You want to know what strain along a shortest lattice vector under uniaxial stress brings the minimum direct gap of Mo2SeS3 (single layer) to 1.725 eV, give or take 0.004 eV. I find out with PBEsol in SIESTA. The available runs cover -1.5, -0.75, 0, +0.75 and +1.5 %, with nothing in between.

I start at 0 % and get 1.708 eV. The value is too low. With only one run I cannot tell the direction, so I try -0.75 % next and get 1.727 eV. It falls within the tolerance, which ends the search after two runs. By interpolation between the runs, the value would be exactly 1.725 eV at about -0.671 %.